### Target maximum zone-centre phonon frequency without LO shift among crystals of space group Cm that contain phosphorus

Among 12 crystals of space group Cm that contain phosphorus, I search for a maximum zone-centre phonon frequency without LO shift of 324.44 cm⁻¹ within 10.00 cm⁻¹, using MACE-MPA-0 in MACE for one candidate after another.

The table gives the volume per atom of each candidate, taken from earlier calculations.

\begin{tabular}{lr}
\hline
candidate & volume per atom (Å³) \\
\hline
YAl2Ga2InP6 & 23.1 \\
Al5AsP2N2 & 16.3 \\
B4SbAsP2 & 13.9 \\
In3SbAsP & 30.4 \\
GaIn2As2P & 26.6 \\
In4SbAsP2 & 29.5 \\
Ga4SbAsP2 & 23.6 \\
Al2Ga3AsP4 & 21.3 \\
AlSbAsP & 25.2 \\
Ga5InP6 & 21.8 \\
Al4SbAsP2 & 23.2 \\
AlIn4SbP4 & 26.9 \\
\hline
\end{tabular}

My choice was guided by earlier results for crystals of space group Cm that contain phosphorus. In these, a larger volume per atom mostly comes with a lower maximum zone-centre phonon frequency without LO shift.

Al2Ga3AsP4 comes first, and its maximum zone-centre phonon frequency without LO shift is 418.82 cm⁻¹.

To bring the value down, I pick GaIn2As2P, with a larger volume per atom (26.6 Å³), and get 322.62 cm⁻¹.

It matches the target of 324.44 cm⁻¹, so the search ends with this crystal.